### Target band gap within crystals of space group R3m: candidate search

Sought is the crystal among 11 crystals of space group R3m with a band gap of 3.9 eV, within 0.1 eV. The band gap is calculated one candidate at a time with G0W0@PBE in VASP. Structures relaxed beforehand with LDA were used.

For each candidate, the known mean atomic mass is given in the following table.

```
candidate   mean atomic mass (u)
Al3In2As5                  68.52
CaSnO3                     41.36
MgGeN2                     31.24
MgSiN2                     20.10
Be3CdSe3S                  51.05
GeTe                      100.11
Ga2CS                      45.88
Sc3PO7                     25.26
ZrHfNi2Sn2                104.09
Zn3CdSe3S                  72.19
ZrTiPb2O6                  64.95
```

Earlier results for crystals of space group R3m show that those with a higher mean atomic mass mostly have a smaller band gap. This is used to guide the choice of candidates. The first candidate is ZrHfNi2Sn2, with a band gap of 0.9 eV. Since the value is too low, ZrTiPb2O6 is calculated next for its lower mean atomic mass of 64.95 u. The result is 3.9 eV. This matches 3.9 eV within the tolerance, so the search is concluded with this crystal.